At which biaxial strain in the (001) plane does the band gap of Al2O3 (Pna2_1) come to 5.68 eV, within 0.03 eV? I tried to answer this with r2SCAN+D3(BJ)-ATM calculations in the unnamed plane-wave code. The settings available to me were limited to -2, -1, 0, +1 and +2 %.

My first run, at 0 %, gives 6.05 eV. The value is above the target. With only one point I cannot yet tell the direction, so my second run is at +1 %, giving 5.89 eV. The linear estimate from the last two runs is about +2.3 %. The nearest setting I can use is +2 %, which gives 5.67 eV. That result lies within the tolerance, so three runs were all it took.